## Selecting a crystal from the crystals that contain bromine by its formation energy

Among 10 crystals that contain bromine, we searched for one with a formation energy of -1.2508 eV/atom, within 0.0600 eV/atom, calculating one candidate at a time with VASP 6.6.1 at the PBE level. Earlier calculations provide the volume per atom for every candidate, as summarized below.

\begin{tabular}{lrr}
\hline
candidate & structure & volume per atom (Å³) \\
\hline
Cs2CaZnBr6 & Fm-3m & 34.45 \\
Cs2GePbBr6 & I4/m & 38.78 \\
Cd4PTe2Br & Pmm2 & 33.91 \\
Sr2CuCBr & P4/mmm & 23.48 \\
MgCuBiBr & P4/mmm & 24.82 \\
GaCuAsBr & I2\_12\_12\_1 & 24.76 \\
Cd4CBr4 & I4/mmm & 22.53 \\
CsPbIBr2 & Pmmm & 46.22 \\
Ag3I2Br & P-6m2 & 28.37 \\
BaYbPBr & R3m & 32.14 \\
\hline
\end{tabular}

For crystals that contain bromine, earlier results indicate that the formation energy is mostly lower where the volume per atom is larger. We use this to guide the choice.

We began with Ag3I2Br, whose formation energy comes out as -0.2722 eV/atom. Being too high, this led us to a candidate with a larger volume per atom, namely Cs2GePbBr6 (38.78 Å³), for which the calculation gives -1.3012 eV/atom. This matches the target of -1.2508 eV/atom within the tolerance, so this crystal is the one in question.